**Picking, from crystals of space group Amm2, a crystal with a chosen minimum direct gap**

Suppose a minimum direct gap of 4.10 eV is required, within 0.20 eV. Which of 13 crystals of space group Amm2 provides it? We calculate candidates one at a time, using VASP 6.6.1 with r2SCAN.

For each candidate, the mean nearest-neighbour distance from earlier calculations is listed here.

```
candidate     mean nearest-neighbour distance (Å)
BaCaZr2O6                                  2.1622
GeSiO3                                     1.7482
KLaHf2O6                                   2.1872
NaLiTa2O6                                  1.9712
Ga3InAsP3                                  2.3914
Zn2Cd2TeSeS2                               2.4656
Sr2HfPbO6                                  2.1886
CsCN                                       1.8711
HfSi3C4                                    1.9192
CaHf2PbO6                                  2.1246
AlB3Sb4                                    2.3415
AlGa3Sb2P2                                 2.4676
AlGaB2N4                                   1.6958
```

For crystals of space group Amm2, a larger mean nearest-neighbour distance mostly goes with a smaller minimum direct gap, as earlier results show. We use this to choose.

To start, we take CsCN, which gives 5.68 eV. To bring the value down, BaCaZr2O6 is calculated (mean nearest-neighbour distance 2.1622 Å, larger): 4.24 eV. That result matches the target of 4.10 eV, and the search stops after two runs.